A crystal with a density of 7.1 g/cm³, to within 0.3 g/cm³, is to be found among 9 crystals of space group Pm-3m. Each candidate is calculated in turn with PBEsol+D4 in VASP.

Known values of the mean atomic mass for the candidates are given in the following table.

```
candidate	mean atomic mass (u)
Se	79.0
Au	197.0
Sr3SnO	79.5
Sb	121.8
Hf	178.5
K	39.1
Ga	69.7
Ce3CoBr3	102.7
As	74.9
```

A trend known from earlier results for crystals of space group Pm-3m was used: a higher mean atomic mass mostly goes with a higher density.

The first candidate is As, and its density comes out as 6.5 g/cm³. A crystal with a higher mean atomic mass is required, as the last value is too low. Sr3SnO, whose mean atomic mass is 79.5 u, yields 5.1 g/cm³. For Sr3SnO, the value moves away from the target, which shows that the mean atomic mass is not the only factor. The search is continued nonetheless. Since the value is too low, a candidate with a higher mean atomic mass is chosen. Ce3CoBr3 (102.7 u) gives 6.4 g/cm³. A straight line through the last two results puts the target at a mean atomic mass of about 115.2 u. Of the remaining candidates, Sb comes closest (121.8 u), and it gives 7.2 g/cm³. The target of 7.1 g/cm³ is matched within the tolerance by this crystal, and the search was closed after four runs.